This section determines the biaxial strain in the (0001) plane at which the density of C (P6_3/mmc) reaches 2.280 g/cm³, within 0.008 g/cm³, using GFN1-xTB calculations in tblite. Runs can be carried out at -1.2, 0, +1.2 and +2.4 %, and at no other setting.

The first run, at 0 %, gives 2.334 g/cm³. The value obtained so far is too high. Since stretching a crystal usually lowers its density, the next run uses +2.4 %, which gives 2.233 g/cm³. A linear estimate from the last two results places the target near +1.3 %. The closest setting available, +1.2 %, yields 2.284 g/cm³. This satisfies the tolerance, which concludes the search.